Searching point defects in crystals that contain iron for a target defect formation energy

The task is to find which of 11 point defects in crystals that contain iron has a defect formation energy of 1.98 eV, to within 0.09 eV. We work through the candidates one by one. The calculations use MACE-MPA-0 in MACE 0.3.16. For each candidate, the maximum shift of a host atom is already known from earlier calculations. The table shows these values.

| candidate | crystal structure | defect | max. shift of a host atom (Å) |
|---|---|---|---|
| FeCo2Si | Heusler | Fe vacancy, cell of 31 atoms | 0.04 |
| FeNiB2 | Amm2 | Fe-on-Ni antisite, cell of 24 atoms | 0.04 |
| ZrFe2 | cubic Laves | Zr vacancy, cell of 23 atoms | 0.29 |
| BaHfFe2Si2 | P4mm | Hf vacancy, cell of 23 atoms | 0.08 |
| Fe2CoNiB2 | Fmm2 | Co vacancy, cell of 35 atoms | 0.10 |
| Al4FeHgS8 | F-43m | Al vacancy, cell of 27 atoms | 0.27 |
| MnFe | CsCl type | Fe-on-Mn antisite, cell of 32 atoms | 0.01 |
| YAl8Fe4 | I4/mmm | Al vacancy (14-fold site), cell of 25 atoms | 0.20 |
| Mg3FeB8 | Cmmm | Mg vacancy (site 1 of 2), cell of 23 atoms | 0.12 |
| LaFeSi | P4/nmm | Fe vacancy, cell of 23 atoms | 0.08 |
| FeCoB2 | Pmn2_1 | B vacancy (site 2 of 2), cell of 31 atoms | 0.05 |

Earlier results for point defects in crystals that contain iron show a trend. Those with a larger maximum shift of a host atom mostly have a higher defect formation energy. I used this to choose the next candidate.

The search begins with the Fe vacancy in FeCo2Si. Its defect formation energy is 0.71 eV.

That value is too low. We move to a larger maximum shift of a host atom and take the Co vacancy in Fe2CoNiB2, whose maximum shift of a host atom is 0.10 Å. The result is 1.62 eV.

The last two results give a linear estimate of about 0.12 Å for the maximum shift of a host atom. Among those left, the Mg vacancy in Mg3FeB8 is nearest, at 0.12 Å. It gives 1.65 eV.

This is too low. So we pick a crystal with a larger maximum shift of a host atom: the Al vacancy in YAl8Fe4, with 0.20 Å. It gives 1.97 eV.

It meets the target within the tolerance. The search needed four runs to find this crystal.